**Screening crystals of space group R-3m by Fermi velocity**

Goal: a Fermi velocity of 3.83 ×10⁵ m/s, to within 0.20 ×10⁵ m/s. The candidates are 8 crystals of space group R-3m. LDA calculations in Quantum ESPRESSO 7.5 are run for one at a time. Each crystal structure was first relaxed with rev-vdW-DF2, then used in these calculations.

Known beforehand is the mean atomic mass of each candidate:

| candidate | mean atomic mass (u) |
|---|---|
| GePb | 140 |
| TiGe | 60 |
| Ge | 73 |
| Ba2N | 96 |
| WS2 | 83 |
| FeCl2 | 42 |
| PtTe | 161 |
| Ca2N | 31 |

For crystals of space group R-3m, earlier results help. When the mean atomic mass is higher, the Fermi velocity is mostly higher as well. The choice follows this trend.

For PtTe, the first candidate, the calculation gives 7.64 ×10⁵ m/s.

The value is above the target. Next is WS2, with a lower mean atomic mass of 83 u. It gives 4.52 ×10⁵ m/s.

A straight line through the last two results puts the target at a mean atomic mass of about 66 u. Of those left, TiGe comes nearest, at 60 u. It gives 3.73 ×10⁵ m/s.

It meets the tolerance. This crystal is the answer, found after three runs.